**Target defect formation energy within point defects in crystals that contain molybdenum: candidate search**

The defect formation energy is calculated with rVV10 in the unnamed code for one candidate at a time, until one of 9 point defects in crystals that contain molybdenum gives 4.132 eV within 0.100 eV. From previous calculations, the maximum shift of a host atom is available for each candidate. These values are given below.

```
candidate   crystal structure                                             defect  max. shift of a host atom (Å)
TiMoSe2S2                P3m1                Mo-on-Ti antisite, cell of 24 atoms                           0.03
W2Mo2Se3S5               P3m1          W vacancy (next to 6 S), cell of 35 atoms                           0.33
WMoTe3S                  P3m1                  Te interstitial, cell of 25 atoms                           0.51
TiWMo2Te8                Imm2                       Mo vacancy, cell of 23 atoms                           0.48
Mo4Te4Se3S               P3m1  Te-on-Se antisite (site 2 of 3), cell of 48 atoms                           0.07
TaWMo2S8                 Pmm2  Ta-on-Mo antisite (site 1 of 2), cell of 24 atoms                           0.03
W3MoSe8                  Imm2         Se vacancy (site 2 of 4), cell of 23 atoms                           0.11
WMoSe3S                Pmn2_1         Se vacancy (site 3 of 3), cell of 23 atoms                           0.07
MoSnSe2S2                P3m1         Mo vacancy (site 2 of 2), cell of 35 atoms                           0.40
```

In choosing among the candidates, use is made of the observation that, for point defects in crystals that contain molybdenum, a larger maximum shift of a host atom mostly goes with a higher defect formation energy.

For the Mo vacancy in TiWMo2Te8, the first candidate, the defect formation energy comes out as 2.505 eV. Since the value is too low, the Te interstitial in WMoTe3S is calculated next for its larger maximum shift of a host atom of 0.51 Å. The result is 4.163 eV. With two runs made in total, this crystal is identified as the one sought.